Search among 11 crystals that contain cobalt for a degree of spin polarisation near the Fermi level of 54.99 %, within 2.00 %. Each candidate is calculated separately with revPBE, using GPAW. The geometries come from an earlier relaxation with PBE. The candidates, with their known mean atomic mass:

```
candidate         mean atomic mass (u)
Co2AgRu (P3m1)                      82
CoNiPdRu (Pmmm)                     81
AlCdCoRu (P4mm)                     75
Co2AgIr (P3m1)                     104
FeCoPt2 (F-43m)                    126
FeCo2Pd (P4mm)                      70
CoNiO2 (R-3m)                       37
InFe2Co (P4/mmm)                    71
ZnFe2Co (P4/mmm)                    59
FeCo2Ni (P4mm)                      58
Fe2CoPd (P-6m2)                     69
```

Within crystals that contain cobalt, earlier results show that candidates with a higher mean atomic mass mostly have a lower degree of spin polarisation near the Fermi level. The next candidate is chosen accordingly.

1. First candidate: Fe2CoPd, with 74.47 %.
2. Since the value exceeds the target, we move to a higher mean atomic mass and take Co2AgRu, whose mean atomic mass is 82 u. The result is 9.23 %.
3. The value is below the target. The next candidate, InFe2Co, has a lower mean atomic mass of 71 u and yields 60.64 %.
4. To lower the result, AlCdCoRu is taken next, with a higher mean atomic mass of 75 u. It gives 47.92 %.

The search ends without a match. From the results so far and the rule that guided the search, the wanted crystal should have a mean atomic mass between 71 u and 75 u, but none of the untried candidates falls in that interval. The closest result was that of InFe2Co, at 60.64 %.